At what strain along [11-20] under uniaxial stress does the volume per atom of SnC (P6_3mc) reach 16.889 Å³, to within 0.020 Å³? We answer this with calculations using optB88-vdW in CP2K. We are restricted to the settings -1.6, -0.8, 0, +0.8 and +1.6 %, and no other runs can be performed.

The first run, at -1.6 %, gives 16.616 Å³. At this stage the value is too low. It is known that stretching a crystal usually gives it more volume, and so the setting -0.8 % should bring the value closer to the target. The run gives 16.706 Å³. If the last two results are joined by a straight line, the target falls at about +0.83 %. We calculate at +0.8 %, the available setting nearest to it, and get 16.883 Å³. Since this is close enough to the target of 16.889 Å³, no further runs are needed.